Here the search runs over crystals, not settings: 11 crystals that contain aluminium, each calculated in turn with SevenNet-l3i5 in SevenNet, until one has a shear modulus of 20.19 GPa within 2.00 GPa. The table below lists the formation energy of every candidate, taken from earlier calculations.

```
candidate	formation energy (eV/atom)
Y2Sc6AlGaN10 (P1)	-1.562
Al2In3As3P2 (Cm)	-0.362
AlInCu2Se4 (P-3m1)	-0.353
V6AlAs (Pm-3)	-0.300
TiAlPtW (P4mm)	-0.557
Al2In4As3N3 (Cm)	-0.109
Al3FeCo2Ni2 (I4mm)	-0.494
ZnAlCu12Bi2 (P-6m2)	0.095
Al3BSb3As (R3m)	-0.013
AlInFe6C2 (Fm-3m)	-0.123
AlInCu2O4 (P312)	-1.570
```

We can use a trend from earlier results: in crystals that contain aluminium, a higher formation energy usually comes with a lower shear modulus.

Starting with Al3FeCo2Ni2, we get a shear modulus of 56.60 GPa. Since the value is too high, the next candidate has a higher formation energy: Al3BSb3As with -0.013 eV/atom, giving 25.38 GPa. A linear estimate from the last two results points to a formation energy near 0.067 eV/atom. The closest remaining candidate is ZnAlCu12Bi2, at 0.095 eV/atom, which gives 18.93 GPa. So this is the crystal we wanted, found after three runs.